Finding the share of Ga replaced by Al that gives Ga6SbAs3P2 (Cm) a chosen Poisson's ratio

We want to find the share of Ga replaced by Al at which the Poisson's ratio of Ga6SbAs3P2 (Cm) comes to 0.2569, to within 0.0004, and use PET-MAD-S 1.6 calculations in UPET for this purpose. Runs exist for 33.3, 50, 83.3 and 100 % and for no other settings, so the question has to be answered on this grid.

We start at 33.3 % and obtain 0.2487. Since the first run, made at the end of the range, gave a value that was too low, every setting that could raise it lies on the same side. We take 50 % next and find 0.2499.

The last step went the right way but not far enough, so the next run is at 83.3 %, further on. It gives 0.2557. That step was not large enough, although the direction was correct. At 100 %, further along, the result is 0.2569. The result therefore meets the target of 0.2569 within the tolerance, and we end the search.